### Finding the strain along [110] under uniaxial stress at which Li2LuCl5 (I4/m) reaches a target volume per atom

Which strain along [110] under uniaxial stress gives Li2LuCl5 (I4/m) a volume per atom of 21.264 Å³, allowing 0.010 Å³? The answer comes from calculations with LDA, run in VASP 6.6.1. Runs can only be done at -2.25, -1.5, -0.75 and 0 %. Nothing in between is available.

A first run at -1.5 % gives a value of 21.128 Å³. We know that stretching a crystal usually gives it more volume. With the value so far too low, the next setting to try is 0 %. It gives 21.271 Å³. That is close enough to the target of 21.264 Å³, so the search stops here after two runs. Interpolation puts the setting for exactly 21.264 Å³ at roughly -0.073 %.